Among 12 crystals of space group I-4, one with a band gap of 2.056 eV, within 0.090 eV, is sought. Candidates are calculated one at a time with MS2 in VASP. The crystal structures were relaxed beforehand with PBEsol.

The table gives the mean atomic mass, already known, for every candidate.

| candidate | mean atomic mass (u) |
|---|---|
| Si4SnC5 | 29.11 |
| LiGa2CuS4 | 42.27 |
| CaMgTe2Se8 | 79.28 |
| LiIn2CuSe4 | 77.00 |
| Ga2CdS4 | 54.30 |
| MgAg2SiSe4 | 73.00 |
| HfSi5N8 | 30.78 |
| MgAg2SiO4 | 41.52 |
| SnC5N8 | 20.77 |
| Li2SnPbTe4 | 106.27 |
| MgAg2SiTe4 | 97.32 |
| Si4GeC5 | 24.50 |

Among crystals of space group I-4, those with a higher mean atomic mass have mostly had a smaller band gap in earlier results, and the choice of candidates follows this. The first candidate is MgAg2SiSe4, with a band gap of 1.516 eV. Too low, hence a lower mean atomic mass. LiGa2CuS4, at 42.27 u, gives 2.014 eV. This crystal meets the target 2.056 eV within the tolerance and ends the search after two runs.